At which pressure does GaAlP2 (P3m1) attain a minimum direct gap of 2.26 eV, within 0.01 eV? The question was addressed by a series of r2SCAN calculations in VASP. No settings other than 0, 2, 4, 6 and 8 GPa are accessible in the calculations.

The first run, at 0 GPa, gave 2.12 eV.
A value that was too low was obtained with the first run, which used an extreme setting. Settings on one side only are left to be tried. 4 GPa was run next and yielded 2.26 eV.
This is within the tolerance of the target, and the search was ended after two runs.